We want the volume per atom of Si2GeO6 (C222) to come to 14.08 Å³, give or take 0.01 Å³, and we look for the biaxial strain in the (001) plane that does this. Each run is an LDA calculation in CP2K. We can only run the calculation at the following settings: -2.25, -1.5, -0.75 and 0 %.

The starting run at -2.25 % comes out at 13.81 Å³. So far the result is too low. We know that stretching a crystal usually gives it more volume, and this tells us which side to move to. The next setting is -0.75 %, and it gives 13.99 Å³. A linear estimate from the last two runs puts the target near 0.00 %. We run at 0 %, the closest available setting, and get 14.08 Å³. Since this lies within the tolerance, we stop here.